This page records a search for the biaxial strain in the (001) plane that brings the density of NiW (Pmm2) to 15.07 g/cm³ (tolerance 0.01 g/cm³), using PET-OMat-S as implemented in UPET 0.3.1. Only the following settings can be computed: -1.5, -1, -0.5 and 0 %.

The search begins at 0 %, where the result is 14.92 g/cm³. So far the value is too low. It is known that stretching a crystal usually lowers its density. The search therefore continues with -1 %, and the result is 15.05 g/cm³. The previous step approached the target without reaching it. A run further along, at -1.5 %, gives 15.12 g/cm³. The results for -1.5 % and -1 %, which are neighbours among the available settings, lie on opposite sides of 15.07 g/cm³, and neither is within the tolerance. The closest result is that of -1 %, namely 15.05 g/cm³. Drawing a straight line between the two results, the target is met at about -1.14 %.